Screening crystals of space group R-3m for a wanted value of the elastic constant C12

The task is to find, among 10 crystals of space group R-3m, one with an elastic constant C12 of 219.3 GPa ± 8.0 GPa. Candidates are calculated one after another with PET-OMat-S in UPET. Before the search starts, the mean nearest-neighbour distance of the candidates is already available from earlier calculations. The values are collected here.

\begin{tabular}{lr}
\hline
candidate & mean nearest-neighbour distance (Å) \\
\hline
Y2Sc2InN5 & 2.3381 \\
Sc2TeSe & 2.7769 \\
ZrTa2Nb2N5 & 2.2135 \\
GaCo3SnS2 & 2.2828 \\
Li4InAgPb2 & 2.8825 \\
FeCoNi6 & 2.4200 \\
Ru6SiGe & 2.4931 \\
LiTiS2 & 2.5033 \\
Sn5Te3Se2 & 3.1161 \\
ScTlSe2 & 2.8848 \\
\hline
\end{tabular}

Among crystals of space group R-3m, a larger mean nearest-neighbour distance has mostly gone together with a lower elastic constant C12 in earlier results. The search uses this as a guide.

The first candidate is LiTiS2, with an elastic constant C12 of 22.8 GPa. Since the value is too low, the next crystal should have a smaller mean nearest-neighbour distance. The choice is ZrTa2Nb2N5, at 2.2135 Å, and it yields 216.4 GPa. The result matches the target of 219.3 GPa within the tolerance, and this crystal is the one sought. The search ends after two runs.